For C (P6_3/mmc), the biaxial strain in the (0001) plane is adjusted until the maximum zone-centre phonon frequency without LO shift comes to 1478 cm⁻¹, within 6 cm⁻¹. The maximum zone-centre phonon frequency without LO shift is calculated with GFN1-xTB in tblite. Runs are available only at -1, -0.5, 0, +0.5 and +1 %.

At 0 %, the first run gives 1505 cm⁻¹. The result is too high. To learn the direction, a second run is made at +0.5 %. It gives 1474 cm⁻¹. This is within the tolerance of the target, so the search stops. By interpolation, the setting for exactly 1478 cm⁻¹ is about +0.435 %.